To find the biaxial strain in the (001) plane at which Ir (fcc) has a Fermi velocity of 8.216 ×10⁵ m/s (within 0.040 ×10⁵ m/s), I ran LDA calculations in VASP. Calculations can only be done at -1.5, 0, +1.5 and +3 %.

I started at 0 %, which gives 8.074 ×10⁵ m/s.

That is too low, and one run does not show which way to go, so the second run is at +1.5 %. It gives 7.824 ×10⁵ m/s.

Drawing a straight line through the last two results gives roughly -0.9 %. The next run is at -1.5 %, the nearest available setting, and gives 8.233 ×10⁵ m/s.

That result is within the tolerance of the target, which ends the search.